Finding the thickness of a film with (010) faces that gives Zn4TeSeS2 (Cm) a target minimum direct gap

The aim is to find the thickness of a film with (010) faces at which Zn4TeSeS2 (Cm) has a minimum direct gap of 1.940 eV, to within 0.020 eV. Calculations use LDA in CP2K. The crystal structures were relaxed beforehand with PBE. Only the settings 4, 6.1, 8.1 and 10.1 Å can be used.

The search begins at 10.1 Å, which gives 1.774 eV.

The starting setting was at the edge of the range, and its value is too low. So the search can only move one way. Next is 8.1 Å, with a result of 1.931 eV. This is within the tolerance, so the search ends.